## A wanted minimum direct gap and where to find it among crystals that contain germanium

Among 9 crystals that contain germanium, we look for one whose minimum direct gap equals 0.372 eV to within 0.050 eV. The minimum direct gap is calculated with TPSS in VASP, one candidate after another. Before starting, we list the formation energy of each candidate, which is known from earlier calculations.

| candidate | formation energy (eV/atom) |
|---|---|
| ZrGeO4 (P-4m2) | -2.352 |
| Cd2GeSn2O8 (C2/m) | -1.456 |
| Hf2GeN4 (P-3m1) | -0.750 |
| SiGe3 (P-3m1) | 0.026 |
| HfSi4GeN8 (R3m) | -0.814 |
| Ge5Te3Se2 (R-3m) | -0.154 |
| SiGeO4 (P-42_1m) | -2.204 |
| GeSnO4 (Cmmm) | -1.707 |
| RbGeI3 (cubic perovskite) | -0.909 |

For crystals that contain germanium, earlier results suggest that the formation energy and the minimum direct gap tend to move in opposite directions: a higher formation energy mostly comes with a smaller minimum direct gap. This helps us choose among the candidates.

The search opens with Hf2GeN4, whose calculated minimum direct gap is 0.594 eV.

This is too high, so a crystal with a higher formation energy is chosen next: Ge5Te3Se2, with a formation energy of -0.154 eV/atom. It gives 0.385 eV.

That falls within the tolerance, so the search ends here with this crystal after two runs.